## Si5GeN8 (Pm): setting the effective hole mass by means of biaxial strain in the (001) plane

Calculations with PBE in ABINIT are carried out at several settings of biaxial strain in the (001) plane in order to determine where the effective hole mass of Si5GeN8 (Pm) reaches 1.129 mₑ, within 0.006 mₑ. Runs can be carried out at -1.5, -0.75, 0, +0.75 and +1.5 % only.

An initial calculation at 0 % yields 1.113 mₑ.

The value falls short of the target, but one run alone does not indicate the direction of change. A second calculation at +0.75 % gives 1.084 mₑ.

The straight line through the two latest results crosses the target at about -0.41 %. Accordingly, the next run is made at -0.75 %, the closest available setting. It gives 1.132 mₑ.

The result matches the target within the tolerance, and the workflow stops after three runs.